# Which of the crystals that contain phosphorus reaches the target longitudinal speed of sound

Which of 12 crystals that contain phosphorus reaches a longitudinal speed of sound of 6.5 km/s within 0.2 km/s? We answer this by calculating each candidate in turn with PBE in GPAW 26.7.0. The following table collects the mean nearest-neighbour distance of the candidates, taken from earlier calculations.

| candidate | structure | mean nearest-neighbour distance (Å) |
|---|---|---|
| Al4As3P | Pmm2 | 2.44 |
| Al2InP3 | P3m1 | 2.41 |
| B3P2N | Imm2 | 1.73 |
| In3Sb2P | I-4m2 | 2.74 |
| KNa2PS4 | I-42m | 2.41 |
| GaB2P3 | P3m1 | 2.04 |
| TaNbP2 | Pc | 2.54 |
| Al4SbAsP2 | Pmm2 | 2.45 |
| NaCaIn3P4 | P-43m | 2.67 |
| CuGePF | P4/mmm | 2.24 |
| CaMgTi2P4 | P4/mmm | 2.61 |
| Y4P2S3 | P-43m | 2.68 |

Earlier results for crystals that contain phosphorus show that those with a larger mean nearest-neighbour distance mostly have a lower longitudinal speed of sound. This guides the choice of candidates. The search starts with In3Sb2P and yields 3.7 km/s. The value falls short, so we move to Al2InP3, with a smaller mean nearest-neighbour distance of 2.41 Å. It returns 6.3 km/s. Al2InP3 meets the target with 6.3 km/s, after two runs.